To find the biaxial strain in the (0001) plane for which the density of InSe (R3m) is 5.514 g/cm³ (within 0.006 g/cm³), I ran a series of CHGNet 0.3.0+D3(BJ) calculations in the chgnet package. Only -0.75, 0, +0.75 and +1.5 % can be used as settings.

A first run at +1.5 % results in 5.465 g/cm³. The value so far is too low. Since stretching a crystal usually lowers its density, I moved to 0 %, which gave 5.528 g/cm³. With the target between the values at 0 % and +1.5 %, I chose +0.75 %, which lies between these settings, and obtained 5.496 g/cm³. The search ends without a setting inside the tolerance. Settings 0 % and +0.75 % are neighbours and bracket the target of 5.514 g/cm³, yet both miss it. I report 0 % as the closest, giving 5.528 g/cm³, and a linear interpolation between 0 % and +0.75 % places the target at roughly +0.33 %.